This entry records a search over strain along [0001] under uniaxial stress for GaInN2 (P3m1). The target is a band gap of 1.012 eV, within 0.009 eV, and each run is a GLLB-SC calculation in GPAW. I used structures relaxed with PBEsol as input for these calculations. The available runs cover -1, -0.5, 0, +0.5 and +1 % and nothing in between.

The run at 0 % comes out at 0.938 eV. Since the result is too low and one point gives no direction, I add a run at -1 %. It gives 1.016 eV. This lies close enough to the target of 1.012 eV, and I stopped after two runs. Between the runs, the interpolated setting for exactly 1.012 eV is about -0.949 %.